**Screening crystals that contain iron by formation energy**

This search covers 12 crystals that contain iron. The goal is a formation energy of 0.144 eV/atom, within 0.010 eV/atom. Each candidate is calculated in turn with PBEsol in GPAW 26.7.0. Each candidate has a known mean atomic mass. These values are listed here.

```
candidate,structure,mean atomic mass (u)
Fe6Co4NiPt,C2/m,69
NbZn2Fe,P4/mmm,70
Fe9NiPdPt,Pm,72
MnFe2Pd5Pt2,P4mm,109
Mn3Fe3Ge2,P-6m2,60
Fe6AuSn4,R-3m,92
MnFe6Co,Pmm2,56
AlFe3C,Pm-3m,41
Fe3Ge,P6_3/mmc,60
FeNiRu2,C2/m,79
Ca2FeCl2O2,I4/mmm,34
FeCoPt2,P4/mmm,126
```

For crystals that contain iron, earlier data link mean atomic mass and formation energy. A higher mean atomic mass mostly comes with a higher formation energy. The search follows this link.

1. The search starts with Fe9NiPdPt. The result is 0.044 eV/atom.
2. The value is too low. The next crystal, FeNiRu2, has a higher mean atomic mass of 79 u. The result is 0.145 eV/atom.

The result is within the tolerance of the target. This crystal is the answer, found after two runs.